**Setting the density of Si3SnO8 (C2/m) by adjusting the biaxial strain in the (010) plane**

The aim of this search is to find the biaxial strain in the (010) plane at which the density of Si3SnO8 (C2/m) reaches 5.26 g/cm³, within 0.01 g/cm³. The question is answered with PBE calculations in VASP. For this question, the available settings are -3, -2, -1 and 0 %. Runs at any setting in between cannot be made.

The search begins at 0 %, where the result is 5.05 g/cm³.

Stretching a crystal usually lowers its density, as is known from physics. With the current value too low, this fixes the side on which the next setting lies, and -2 % was therefore run. Its result was 5.19 g/cm³.

A straight line through the last two results reaches the target at about -3.0 %. The nearest available setting is -3 %, which gives 5.27 g/cm³.

This is close enough to the target to end the search, which took three runs in total.